The task is to find the pressure at which TiCu3O4 (P2/m) has a mean nearest-neighbour distance of 1.8482 Å, within 0.0005 Å. The calculations are carried out with PBEsol in VASP. Calculations are possible at 0, 1.5, 3 and 4.5 GPa, but not at any setting in between.

The first run, at 0 GPa, gives 1.8570 Å. The value so far is too high. Since pressure usually brings the atoms closer together, the next setting should be 3 GPa, which gives 1.8504 Å. A linear estimate from the last two runs puts the target at about 4.0 GPa. The nearest setting we can use is 4.5 GPa, giving 1.8479 Å. That is within the tolerance, so the search finishes after three runs.